An elastic constant C44 of 50.4 GPa, within 5.0 GPa, is looked for among 14 crystals of three elements. Candidates are calculated singly with SevenNet-l3i5 in SevenNet 0.13.0.

For reference, volume per atom is listed below for all candidates, taken from calculations made earlier.

| candidate | structure | volume per atom (Å³) |
|---|---|---|
| TiCo6W | P-6m2 | 11.63 |
| V6AlIn | Pm-3 | 14.87 |
| Na3AgO3 | P4_2/mnm | 15.28 |
| FeNi2Si | Heusler | 11.48 |
| ZrMoN2 | P-6 | 11.87 |
| Si5Ge6Sn | P3m1 | 23.20 |
| ScAlN2 | P4/mmm | 10.20 |
| ZrW3C4 | R-3m | 11.07 |
| ScInSe3 | R-3c | 26.60 |
| Co3Ni3Cu2 | P-4m2 | 11.12 |
| AlNi2Cu | P4/mmm | 11.48 |
| CuPd5Sn6 | P-3m1 | 20.45 |
| Al4CuRh | I422 | 15.18 |
| Hf2NbO6 | P-3m1 | 10.84 |

Among crystals of three elements, a larger volume per atom has mostly been found together with a lower elastic constant C44 in earlier results. The choice of the next candidate was guided by this.

The first candidate is Si5Ge6Sn, for which 24.5 GPa is obtained. Too low a value is found, so the search moves to a smaller volume per atom. For CuPd5Sn6, with 20.45 Å³, 35.4 GPa is obtained. Following a straight line through the last two results, a volume per atom of about 16.67 Å³ should fit. Na3AgO3, with 15.28 Å³, is the nearest remaining and gives 13.5 GPa. With Na3AgO3, the result moved away from the target instead of toward it. The volume per atom is evidently not all that counts, and further candidates are tried. Since the value is too low, a smaller volume per atom is looked for. FeNi2Si (11.48 Å³) is chosen and gives 48.8 GPa. The target of 50.4 GPa is met within the tolerance, so this crystal is the one that was looked for.